# CoSi (P2_13): choosing the strain along [111] under uniaxial stress to reach a target density

The question here is at which strain along [111] under uniaxial stress the density of CoSi (P2_13) reaches 6.744 g/cm³, within 0.005 g/cm³. We answer it with PBEsol calculations in SIESTA. Only the settings -1, 0, +1 and +2 % can be computed, and the search is restricted to these values.

A first run at 0 % yields 6.810 g/cm³. The result so far is too high, and stretching a crystal usually lowers its density. On that basis the search continues with +2 %, which returns 6.745 g/cm³. The result lies within the tolerance, which completes the search after two runs.